Using CP2K with PBE, we change the share of In replaced by Al for GaIn2As3 (Imm2) until its lattice parameter a lies within 0.010 Å of 4.115 Å. Only 0, 25, 50, 75 and 100 % are available as settings for the runs.

Starting point: 50 %, giving 4.173 Å. The result is above the target, and the direction to move is not yet known. A run at 0 % gives 4.277 Å.

A straight line through the last two runs reaches the target near 78 %. The nearest available setting is 75 %, which gives 4.120 Å. The result is close enough to 4.115 Å, and the search ends here.